Which of 10 crystals of space group P6_3mc has an elastic constant C44 of 14.60 GPa, within 2.00 GPa? The elastic constant C44 is calculated with PBE in VASP, one candidate at a time. The formation energy of every candidate has been calculated before. These values appear in the table.

| candidate | formation energy (eV/atom) |
|---|---|
| Ga2InSb3 | -0.116 |
| SrIn2SbP | -0.505 |
| SiPbC2 | 0.852 |
| Ga2InP3 | -0.319 |
| CdS | -0.634 |
| CaIn2SbP | -0.477 |
| Ga2InAs3 | -0.276 |
| K6ZnTe4 | -0.964 |
| MgHgTe2 | -0.507 |
| Ga2InN3 | -0.212 |

Earlier work on crystals of space group P6_3mc links formation energy to elastic constant C44. A higher formation energy mostly comes with a higher elastic constant C44. The choice of candidates follows this.

SiPbC2 is calculated first and gives 76.98 GPa. Too high. Next comes CaIn2SbP, whose formation energy is lower at -0.477 eV/atom. Its result is 22.89 GPa. A straight line through the last two results puts the target at a formation energy of about -0.681 eV/atom. Of the remaining candidates, CdS comes nearest, at -0.634 eV/atom. It gives 14.94 GPa. The result matches the target within the tolerance. The search ends with this crystal after three runs.